Which biaxial strain in the (001) plane gives Cu4SbAs (P4mm) a density of 7.787 g/cm³, within 0.010 g/cm³, is the question here, and calculations with PBE in VASP 6.6.1 settle it. Runs are available at 0, +0.75, +1.5 and +2.25 % and at no other settings.

We begin at 0 % and obtain 7.984 g/cm³. The search now has a value that is too high. Because stretching a crystal usually lowers its density, it turns to +0.75 %, and this run produces 7.917 g/cm³. A straight line through the last two runs reaches the target at about +2.21 %. The nearest available setting is +2.25 %, and it gives 7.792 g/cm³. This is within the tolerance of the target value, so the search ends.